# Tuning the transverse strain of W2Te3Se (P3m1) by strain along [11-20] under uniaxial stress

Calculations (rev-vdW-DF2, Quantum ESPRESSO) are used to find at which strain along [11-20] under uniaxial stress the transverse strain of W2Te3Se (P3m1) equals 0.193 %, to within 0.050 %. No settings other than -2.4, -1.2, +1.2 and +2.4 % can be run.

A first run at +2.4 % gives −0.488 %. Because a crystal that is stretched in one direction usually shrinks across it, and the value obtained so far is too low, the search was moved to +1.2 %. This run gave −0.240 %. The last two runs, joined by a straight line, put the target near −0.9 %. At −1.2 %, the nearest available setting, 0.203 % is obtained. The value is within the tolerance, and the search was stopped here, after three runs.